The aim is a change in volume per atom of -13.7 % (tolerance 0.5 %) for CS2 (rutile), to be reached by adjusting the pressure. All runs are carried out with the unnamed code at the r2SCAN+rVV10 level. Calculations are available only at the settings 0.5, 1, 1.5 and 2 GPa.

The first run, at 2 GPa, gives -16.4 %. The first run was made at an extreme of the available settings, and the value obtained was too low. Only the settings on one side therefore remain, and 1.5 GPa is taken next. It gives -13.8 %. The result agrees with the target, -13.7 %, to within the tolerance. The search is therefore stopped.